## Exercise: adjusting the biaxial strain in the (11-20) plane to set the strain normal to the plane of CuAuSnBi (P3m1)

We look for the biaxial strain in the (11-20) plane that brings the strain normal to the plane of CuAuSnBi (P3m1) to 1.16 %, with a tolerance of 0.30 %, using PBE calculations in GPAW. Calculations can only be run at the following settings: -2, -1, +1 and +2 %.

A first run at +1 % yields -1.26 %.

The value so far is too low. Since a crystal that is stretched in a plane usually gets thinner across it, the next setting should be -2 %, which gives 2.61 %.

A linear estimate from the last two runs puts the target at about -0.9 %. The nearest setting we can use is -1 %, giving 1.24 %.

As this falls within the tolerance, we stop the search, having made three runs in total.